A crystal with a chosen formation energy among crystals that contain molybdenum

Using r2SCAN in GPAW, we calculate the formation energy of 16 crystals that contain molybdenum one after another until one reaches -0.360 eV/atom within 0.020 eV/atom. Earlier calculations provide the volume per atom for every candidate, as the following table shows.

```
candidate       structure  volume per atom (Å³)
GaMo3                Cmmm                 15.50
V2WMo             Heusler                 14.48
Al5AgWMo           P4/mmm                 15.36
NbMo                 P2/m                 16.73
Pd5Pt3Mo4              C2                 15.00
TiMoGe2             P-6m2                 15.87
Ti4NbW2MoSi8         Amm2                 14.83
TaMo2Si5Ge             Cm                 14.06
MoP2               Cmc2_1                 14.80
ZrMo2         cubic Laves                 18.27
TiMoSi2              Pmm2                 14.54
HfMoN               I-4m2                 13.42
TiMo            CsCl type                 15.74
HfW2MoN4            P-3m1                 10.43
ZrMoSiGe             Pmmm                 16.56
TiTaMoC3             P3m1                 10.55
```

Earlier results for crystals that contain molybdenum show that those with a larger volume per atom mostly have a higher formation energy, and this trend guides the choice among the candidates.

Starting with HfW2MoN4, we find a formation energy of -0.596 eV/atom.

This is too low, so we turn to a crystal with a larger volume per atom: HfMoN, with 13.42 Å³, gives -0.836 eV/atom.

For HfMoN, the value departs from the target instead of approaching it, so volume per atom only partly guides the choice. We proceed with further candidates. Being below the target, this points to a crystal with a larger volume per atom, and NbMo, at 16.73 Å³, yields -0.071 eV/atom.

The straight line through the last two results meets the target at a volume per atom of about 15.48 Å³, so GaMo3, with 15.50 Å³, comes next. It gives -0.009 eV/atom.

The result for GaMo3 moves away from the target, against the rule of thumb, so volume per atom alone does not determine the outcome. We continue the search. Since the result is too high, the next candidate has a smaller volume per atom. For TaMo2Si5Ge (14.06 Å³), we obtain -0.350 eV/atom.

This crystal meets the requirement, and no further candidates need checking.